For Bi2Sb2Te3Se3 (Cm), I searched for the share of Te replaced by S that gives a density of 6.73 g/cm³ within 0.06 g/cm³, using calculations with PBE+D3(BJ) in VASP 6.6.1. Only 0, 33.3, 66.7 and 100 % could be used as settings in my runs.

For a starting point I chose 33.3 %. This gave 6.91 g/cm³.

The value was above the target, but with only one run I did not know in which direction to change the setting. I therefore tried 66.7 % next and got 6.62 g/cm³. So the search ended here. The settings 33.3 % and 66.7 % are next to each other, and their results bracket 6.73 g/cm³ without either being close enough. I report 66.7 % as the closest, with 6.62 g/cm³. Drawing a straight line between the two results, I estimate that the target would be reached at about 54 %.